## Searching crystals of space group Amm2 that contain sulfur for a target density

This section looks for a crystal among 9 crystals of space group Amm2 that contain sulfur whose density is 3.779 g/cm³, within 0.200 g/cm³. Candidates are calculated one after another with PET-OMAD-S in UPET.

The following table lists the known mean atomic mass of each candidate.

| candidate | mean atomic mass (u) |
|---|---|
| Zn2CdHg5Se4S4 | 106 |
| Hg4TeSe2S | 140 |
| Cd4SeS3 | 78 |
| Sn6SeS5 | 79 |
| Mg3ZnTeSe2S | 57 |
| K5PS4Cl2 | 35 |
| Ta2SN | 102 |
| CsK5S6 | 43 |
| NaNbS3 | 42 |

Earlier results for crystals of space group Amm2 that contain sulfur show that those with a higher mean atomic mass mostly have a higher density. This guides the choice of candidates.

Starting with K5PS4Cl2, the calculation gives 1.962 g/cm³.

The result falls short of the target. Moving to a higher mean atomic mass, the next candidate is Mg3ZnTeSe2S (57 u), which gives 3.668 g/cm³.

Here the search is complete. This is the crystal that matches 3.779 g/cm³.